### Adjusting biaxial strain in the (0001) plane to reach a set minimum direct gap in Ba2H3NO6 (P-62m)

At which biaxial strain in the (0001) plane would the minimum direct gap of Ba2H3NO6 (P-62m) come to 2.59 eV, within 0.02 eV? This was determined by LDA calculations in Quantum ESPRESSO. All structures used here had been relaxed beforehand with PBEsol. Runs were possible only at the following settings: 0, +1.2, +2.4 and +3.6 %.

The first run, at 0 %, gave 2.50 eV. A value that was too low came from the first run, which had used the setting at the end of the range. The search therefore continued with +2.4 % on the only side left, and this run gave 2.71 eV.

A straight line through the last two runs reached the target at about +1.0 %. The nearest setting available was +1.2 %, which gave 2.60 eV. This value was accepted as within the tolerance, which ended the search.

The runs are tabulated below in the order in which they were performed.

```
strain (%),minimum direct gap (eV)
0,2.50
2.4,2.71
1.2,2.60
```